Point defects in crystals that contain tin: a search on change in volume per atom

This page tracks a search among 9 point defects in crystals that contain tin. The goal is a change in volume per atom of 2.3 %, give or take 0.2 %. Candidates are calculated one by one with PBE+D3(BJ) in GPAW 26.7.0. For each candidate, the distance to the site's neighbours is known from earlier calculations. The table lists these values.

| candidate | crystal structure | defect | mean distance to neighbours (Å) |
|---|---|---|---|
| TiSnSeS3 | P3m1 | Te-doped, cell of 24 atoms | 2.80 |
| SnSeS | P3m1 | Br-doped, cell of 27 atoms | 2.89 |
| NbSn2S6 | P-3m1 | 25% In | 2.59 |
| TiSnS4 | P-3m1 | P-doped, −1.2% biaxial strain in the (0001) plane, cell of 24 atoms | 2.46 |
| Sn4Te3S5 | Cm | 25% Al | 2.53 |
| ZnSnSe2 | R3m | 14.3% Al | 2.37 |
| TiNbSn2S8 | P3m1 | 12.5% As | 2.63 |
| BaSnF4 | P4/nmm | Sb-doped, cell of 24 atoms | 2.16 |
| TiSnTeS3 | P3m1 | As-doped, cell of 24 atoms | 2.62 |

Among point defects in crystals that contain tin, a larger distance to the site's neighbours mostly goes with a larger change in volume per atom. This comes from earlier results. It helps us pick the next candidate.

The first candidate is Sb-doped BaSnF4. Its change in volume per atom comes out as -3.0 %.

This is too low. So we pick a crystal with a larger distance to the site's neighbours: TiNbSn2S8 with 12.5% As, at 2.63 Å. It gives -0.7 %.

Too low. We move to a larger distance to the site's neighbours and try Br-doped SnSeS (2.89 Å). The result is 2.2 %.

This is the crystal the search was after. It took three runs to find it.